The longitudinal speed of sound is to be 4.064 km/s, within 0.200 km/s, for one of 9 crystals of space group Cm. Candidates are calculated singly with PET-OMAD-S, using UPET 0.3.1.

The following table lists the volume per atom for each candidate, taken from earlier calculations.

```json
[
  {"candidate": "YScIn2N4", "volume per atom (Å³)": 12.7},
  {"candidate": "ScGa5N6", "volume per atom (Å³)": 11.8},
  {"candidate": "Sc3Al2GaN6", "volume per atom (Å³)": 12.4},
  {"candidate": "In4SbAs2P", "volume per atom (Å³)": 29.0},
  {"candidate": "Al5AsP4", "volume per atom (Å³)": 20.9},
  {"candidate": "Ga4In2As3P3", "volume per atom (Å³)": 23.1},
  {"candidate": "Al5Ga2As6P", "volume per atom (Å³)": 22.5},
  {"candidate": "Al3GaInSb5", "volume per atom (Å³)": 30.0},
  {"candidate": "Sc2AlGaB2N6", "volume per atom (Å³)": 10.2}
]
```

Earlier results suggest that, for crystals of space group Cm, a larger volume per atom usually comes with a lower longitudinal speed of sound, so we choose accordingly.

Starting with YScIn2N4, the calculated longitudinal speed of sound is 6.619 km/s.

Since the value exceeds the target, we choose a larger volume per atom: Ga4In2As3P3 (23.1 Å³), which gives 4.766 km/s.

Linearly, the target corresponds to a volume per atom of about 27.0 Å³. Among the remaining crystals, In4SbAs2P, with 29.0 Å³, is nearest. It gives 3.899 km/s.

That is close enough to the target, so this crystal is the answer.